This section determines the biaxial strain in the (001) plane for which the band gap of Li2CdSnS4 (Pmn2_1) is 1.81 eV within 0.02 eV. All runs use rev-vdW-DF2 in CP2K. The crystal structures had been relaxed with PBEsol before these calculations. Runs are available at 0, +1.2, +2.4 and +3.6 % and at no intermediate or further settings.

At 0 %, the first calculation gives 2.01 eV. The first run used a setting at one end of the available range, and the result was too high. Only settings on one side are therefore left, and +2.4 % was run next. It gave 1.80 eV. This is within the tolerance, so the search ends after two runs. An interpolation between the runs gives about +2.29 % for exactly 1.81 eV.